This part records a search among 12 crystals of space group P2_1/m that contain sulfur for a volume per atom of 21.019 Å³, within 0.500 Å³. Each candidate was calculated on its own with rev-vdW-DF2 in VASP.

I already had the mean atomic mass of each candidate. The list follows.

```
candidate  mean atomic mass (u)
Ge3SO6                     34.6
W2Se3S                    106.1
TiS3                       36.0
PtSnSe2S2                  89.3
Sn3SO6                     48.4
Cd3SO6                     46.5
Pb3SO6                     75.0
SbAsS2I2                   85.8
W2SeS3                     90.5
HfTeS                     112.7
ZrTe2S                     94.6
HfS3                       68.7
```

The choice of candidates follows earlier results for crystals of space group P2_1/m that contain sulfur: there, those whose mean atomic mass is higher mostly have a volume per atom that is larger as well.

1. I calculated HfTeS first. The result was 27.089 Å³.
2. To bring the value down, I turned to a crystal with a lower mean atomic mass. That was Pb3SO6, at 75.0 u, which gave 16.531 Å³.
3. A linear estimate from the last two results points to a mean atomic mass of about 91.0 u. Among those left, W2SeS3 with 90.5 u comes closest, and its result was 18.692 Å³.
4. From a linear estimate through the last two results, the target lies near a mean atomic mass of 107.2 u. The closest remaining candidate is W2Se3S, at 106.1 u. It gave 20.005 Å³.

The search ended with no crystal found. From the rule I followed and the values collected so far, I expected the mean atomic mass of the wanted crystal to fall between 106.1 u and 112.7 u. No candidate left untried has a mean atomic mass in that interval. Of the crystals I did compute, W2Se3S came closest, with 20.005 Å³.